# Finding the isotropic strain that gives BaTiO3 (cubic perovskite) its desired band gap

The aim here is to find the isotropic strain at which BaTiO3 (cubic perovskite) attains a band gap of 2.01 eV, to within 0.08 eV. The answer comes from calculations with r2SCAN, run in the unnamed code. Within this study, a crystal can be computed at -3, -2.92, -0.6, 0 and +5.49 % only.

An initial run is made at +5.49 %, and it gives 1.77 eV. With the extreme setting of the first run giving too low a result, every remaining candidate lay on a single side of it. Of these, -0.6 % was tried next, and the calculation returned 2.22 eV.

A straight line through the last two runs reaches the target at about +2.242 %. The nearest available setting is 0 %, which gives 2.18 eV. The search ended without a match. The target of 2.01 eV falls between the results for the adjacent settings 0 % and +5.49 %, but both miss it by more than the tolerance allows. The nearest result came from 0 %, with 2.18 eV. Interpolating linearly between the two suggests the target would be reached at about +2.276 %.